**Finding the pressure that gives GaIn2As2N (P3m1) a chosen volume per atom**

The question here is at which pressure the volume per atom of GaIn2As2N (P3m1) reaches 23.38 Å³, within 0.10 Å³. We answer it with PBE calculations in VASP. The settings we can run are 0, 1.5, 3, 4.5 and 6 GPa, and those are the only ones available to us.

The first run is at 6 GPa, and it gives 21.41 Å³.
Here the physics tells us where to go: pressure lowers the volume per atom. Our value is too low, so we step to 3 GPa and get 22.30 Å³.
From the last two runs, a linear estimate says about -0.6 GPa. We go to 0 GPa, as close as we can get, and the result is 23.43 Å³.
That is within the tolerance, and the search stops after three runs.